Question: at which isotropic strain does the width of the top valence band of ZnO (wurtzite) reach 1.75 eV, within 0.02 eV? Calculations with PBE in the unnamed plane-wave code answer it. Runs are possible only at -5.03, -4.77, -2.94, -0.75, 0 and +0.15 %.

At -2.94 %, the first result is 1.91 eV. That is too high. One run does not show which way to go, so a second run follows at 0 %. It gives 1.71 eV. The linear estimate from the last two runs is about -0.59 %. We run at -0.75 %, the closest available setting, and get 1.76 eV. The value falls within the tolerance. No further run is needed.